### Identification of a crystal with a prescribed volume per atom among crystals of space group P6_3/mmc that contain tungsten

To identify which of 8 crystals of space group P6_3/mmc that contain tungsten reaches a volume per atom of 11.1 Å³ within 0.2 Å³, the volume per atom is calculated candidate by candidate with PBEsol as implemented in VASP 6.6.1. For all candidates the mean atomic mass is available beforehand, as given below.

```
candidate  mean atomic mass (u)
Hf9W4S                    169.6
WMoC2                      76.0
HfW3C2                    125.7
WMo2N                      97.4
WMoN2                      77.0
Zr2WC                      94.6
Co3W                       90.2
Ru3W                      121.8
```

In earlier results for crystals of space group P6_3/mmc that contain tungsten, crystals with a higher mean atomic mass were mostly found to have a larger volume per atom, and this was taken into account in choosing the next candidate.

1. The first crystal examined is Hf9W4S, and its volume per atom is 19.3 Å³.
2. This result is too high, so a crystal with a lower mean atomic mass is taken next: Co3W, with a mean atomic mass of 90.2 u. It gives 11.1 Å³.

This crystal is therefore the one that was sought, and the search was concluded after two runs.